Using PBE in VASP, we look for the biaxial strain in the (100) plane at which WMo6C7 (Cm) has an in-plane stress of −17.83 GPa, give or take 2.00 GPa. The settings we can compute are limited to -2, -1, +1 and +2 %.

The starting point is −1 %, with a result of −7.94 GPa. The value so far is too high. Since more stretching needs more tensile stress, the next setting to try is −2 %, which gave −16.69 GPa. That is within the tolerance, so the search stops here.